The question is at which share of Sb replaced by As the density of Al4BSb5 (Imm2) reaches 3.81 g/cm³, within 0.03 g/cm³. I answered it with SevenNet-0 calculations in SevenNet. I can only run it at 0, 40, 60, 80 and 100 %.

Starting at 80 %, I got 4.03 g/cm³.

That is too high. One run doesn't show which way to go, so I made a second one at 100 %. It gives 3.82 g/cm³.

That is within the tolerance, so the search stops here.